Aim: among 11 mercury-doped crystals that contain nitrogen, find one with a substitution energy of 2.42 eV, within 0.20 eV. Candidates are calculated one by one with MACE-MPA-0 in MACE 0.3.16.

From earlier calculations, the candidates have the following distances to the site's neighbours:

| candidate | crystal structure | defect | mean distance to neighbours (Å) |
|---|---|---|---|
| Sc3GaN4 | R-3m | Hg-doped, cell of 32 atoms | 2.318 |
| Al2Ga3InN6 | P3m1 | Hg-doped, cell of 36 atoms | 2.274 |
| Na3BN2 | P2_1/c | Hg-doped, cell of 24 atoms | 2.037 |
| Ga2InN3 | P3m1 | Hg-doped, cell of 24 atoms | 2.242 |
| Sc3InN4 | Cmmm | Hg-doped, cell of 32 atoms | 2.401 |
| GaAlN2 | Pmc2_1 | Hg-doped, cell of 32 atoms | 2.228 |
| BN | zinc blende | Hg-doped, cell of 54 atoms | 1.921 |
| ScAl2N3 | P6_3mc | Hg-doped, cell of 36 atoms | 2.218 |
| ScAl2In3N6 | P31m | Hg-doped, cell of 36 atoms | 2.278 |
| Mg2InPN4 | Pmn2_1 | Hg-doped, cell of 64 atoms | 2.328 |
| Sc3Ga2InN6 | Cm | Hg-doped, cell of 48 atoms | 2.419 |

Among mercury-doped crystals that contain nitrogen, those whose distance to the site's neighbours is larger have mostly shown a lower substitution energy in earlier results. The search uses this as a guide.

Hg-doped Ga2InN3 comes first. Its substitution energy is 3.01 eV. The result is too high. Next comes Hg-doped Al2Ga3InN6, whose distance to the site's neighbours is larger (2.274 Å). It gives 5.86 eV. Hg-doped Al2Ga3InN6 breaks the rule of thumb and moves away from the target. Since distance to the site's neighbours is not all that counts, the search goes on. To come down, the next choice is Hg-doped Sc3Ga2InN6, whose distance to the site's neighbours of 2.419 Å is larger. It gives 2.11 eV. From the last two results, a straight line points to a distance to the site's neighbours near 2.407 Å. Hg-doped Sc3InN4 is nearest among those left, with 2.401 Å, and gives 2.45 eV. That matches the target of 2.42 eV, so this is the crystal sought, found after four runs.